## Tuning the density of Mg2GeO4 (spinel) by share of Mg replaced by Zn

This study addressed the share of Mg replaced by Zn required for a density of 5.08 g/cm³ in Mg2GeO4 (spinel), within 0.09 g/cm³. The density was calculated with PBEsol using VASP 6.6.1. Only the settings 0, 25, 50, 75 and 100 % were available for the calculations.

The first run, at 0 %, gave 4.37 g/cm³. An extreme setting was used first, and its result was too low. This left settings on one side only. Of these, 25 % was calculated next, with a result of 4.81 g/cm³.

Drawing a straight line through the last two points gave an estimate of about 40 %. The nearest available setting was 50 %, which gave 5.25 g/cm³. Between 25 % and 50 %, two adjacent settings, the result crossed the target of 5.08 g/cm³ without either value falling within the tolerance. The nearest result, 5.25 g/cm³, was obtained with 50 %. By linear interpolation, the target corresponded to about 40 %.

The runs described above were made in the order shown below.

```
share replaced (%)	density (g/cm³)
0	4.37
25	4.81
50	5.25
```